# Finding a crystal with a chosen minimum direct gap among crystals that contain tin

Among 16 crystals that contain tin, a crystal is sought whose minimum direct gap is 2.284 eV, within 0.100 eV. Each candidate is calculated in turn with PBEsol, using PySCF 2.15.1.

The mean atomic mass is already known for each candidate and is listed below.

```
candidate	mean atomic mass (u)
Hf2Sn2SeS7 (P1)	75
K2Sn2Se5 (C2/c)	79
HfSnO3 (cubic perovskite)	69
Ge5SnTe6 (Pm)	104
SrCaSn2O6 (P4/mmm)	46
KLaSn2O6 (P4/mmm)	51
Si5SnC6 (P3m1)	28
ZrSnO4 (Cmmm)	46
Ge2SnO6 (C2)	40
SnSiO4 (F-43m)	35
BaSrHfSnO6 (F-43m)	62
GeSnO4 (Cmmm)	43
Si7Ge8Sn (P-4m2)	56
SnSeS (I4_1md)	77
Si3Ge4Sn (Pmm2)	62
TiSnPb2O6 (P4/mmm)	68
```

Previous calculations on crystals that contain tin show a tendency for the minimum direct gap to be smaller when the mean atomic mass is higher, and this informs the selection. The calculation for Ge2SnO6, the first candidate, gives a minimum direct gap of 2.701 eV. As the value is above the target, SrCaSn2O6 is tried next, having a higher mean atomic mass (46 u). It yields 2.219 eV. This crystal fulfils the requirement. No further candidates are examined.